A target longitudinal speed of sound among crystals that contain magnesium

The search covers 8 crystals that contain magnesium. For each candidate, CP2K calculates the longitudinal speed of sound with PBE+D3(BJ). The target is 3.577 km/s, with a tolerance of 0.200 km/s. For each candidate, the mean nearest-neighbour distance is already known from earlier calculations. The table shows these values.

<table>
<tr><th>candidate</th><th>mean nearest-neighbour distance (Å)</th></tr>
<tr><td>MgGeO3 (R-3)</td><td>1.918</td></tr>
<tr><td>Mg4ZnSe5 (I4/m)</td><td>2.696</td></tr>
<tr><td>Mg4ZnO5 (I4/m)</td><td>2.111</td></tr>
<tr><td>LiMgSn (half-Heusler)</td><td>2.760</td></tr>
<tr><td>MgAlSe2I (P2/m)</td><td>2.616</td></tr>
<tr><td>MgSnO3 (R-3)</td><td>2.060</td></tr>
<tr><td>MgCuSn (half-Heusler)</td><td>2.687</td></tr>
<tr><td>MgAuSn (half-Heusler)</td><td>2.797</td></tr>
</table>

Earlier results cover crystals that contain magnesium. They show that a larger mean nearest-neighbour distance mostly comes with a lower longitudinal speed of sound. The workflow uses this to pick candidates.

The search begins with Mg4ZnSe5, which gives a longitudinal speed of sound of 5.337 km/s. The target is lower than this result. The next choice is MgAuSn, whose mean nearest-neighbour distance is larger, at 2.797 Å. It gives 3.532 km/s. This is the crystal the search was looking for. It was found after two runs.